For TiSi2 (Fddd), we look for the thickness of a film with (001) faces at which the density of states near the Fermi level equals 0.57 states/eV per atom within a tolerance of 0.02 states/eV per atom. The answer is found by running vdW-DF-cx calculations in VASP at several settings. The geometries come from an earlier relaxation with PBEsol and were kept as they were for the present calculations. Runs can be carried out at 4.2, 8.5, 12.7 and 17 Å and at no other settings.

Starting at 4.2 Å, the value obtained is 0.79 states/eV per atom. The search began at one end of the settings, where the result turned out too high. Only one direction was left open after that, and the following run, at 8.5 Å, gave 0.73 states/eV per atom.

That step moved toward the target without reaching it. Going further in the same direction, the run at 17 Å gives 0.48 states/eV per atom. Since the target falls between the values obtained at 8.5 Å and 17 Å, a run is made at 12.7 Å, which lies between those settings. It gives 0.57 states/eV per atom. This meets the target of 0.57 states/eV per atom within the tolerance, and the search stopped after four runs in total.

The following table records each of the runs described above, kept in the order in which they were made.

```
thickness (Å)	DOS within 0.2 eV of the Fermi level (states/eV per atom)
4.2	0.79
8.5	0.73
17	0.48
12.7	0.57
```